## ZnSiN2 (P3m1): adjusting biaxial strain in the (0001) plane to reach a wanted volume per atom

We want to find the biaxial strain in the (0001) plane at which ZnSiN2 (P3m1) has a volume per atom of 10.56 Å³, within 0.02 Å³. The runs are done with PBEsol, using VASP. It is worth stating the constraint explicitly: the only settings available for runs are -0.75, 0, +0.75 and +1.5 %.

A first run at 0 % yields 10.45 Å³. The value so far is too low. Since stretching a crystal usually gives it more volume, the next setting should lie on the side this indicates, and so we take +0.75 %, which gives 10.57 Å³. This meets the target: at +0.75 % the value is 10.57 Å³, after two runs in all. Interpolated between the runs, the exact value of 10.56 Å³ would lie near +0.688 %.